We seek, among 9 crystals that contain aluminium, a crystal with a formation energy of -0.348 eV/atom to within 0.010 eV/atom. Each candidate is calculated in turn with PBE, using VASP. For each of the candidates, the volume per atom has been determined in previous calculations. The values are as follows.

```
candidate     structure  volume per atom (Å³)
CaLiAlAu          F-43m                 18.93
KYTaAlO6           P4mm                 12.02
Al4CoNi2Pt       I4/mmm                 12.79
La2Al4Ag3Au3       Amm2                 20.34
YAl2InN4           Cmmm                 11.58
Al5GaSb2As4          P1                 25.65
LuMn4Al7Fe         Imm2                 14.59
AlFeNiPt          F-43m                 13.29
Al3GaB2AsP5          Cm                 17.88
```

In earlier results for crystals that contain aluminium, the volume per atom and the formation energy have mostly risen together, so that a larger volume per atom points to a higher formation energy. This serves as a guide for the search.

The search starts with KYTaAlO6, and the result is -2.899 eV/atom. As the last result is too low, we move to Al5GaSb2As4, whose volume per atom is larger at 25.65 Å³, and obtain -0.342 eV/atom. This is the crystal that was sought, and the search ends here.